The runs below search for the biaxial strain in its plane that gives V2TeSe3 (single layer) a film height of 3.517 Å, allowing 0.006 Å either way. They were done with PBE in Quantum ESPRESSO. The data set contains runs for -2.4, -1.2, 0, +1.2 and +2.4 %, and for no other settings.

The search starts at 0 %, where the result is 3.444 Å. Since the value is too low and the direction is not yet known, a second run is made at -1.2 %. The result is 3.473 Å. Following a straight line through the two most recent runs, the target would be met at roughly -3.0 %. At -2.4 %, the nearest setting, the result is 3.514 Å. This is within the tolerance, and the search ends after three runs.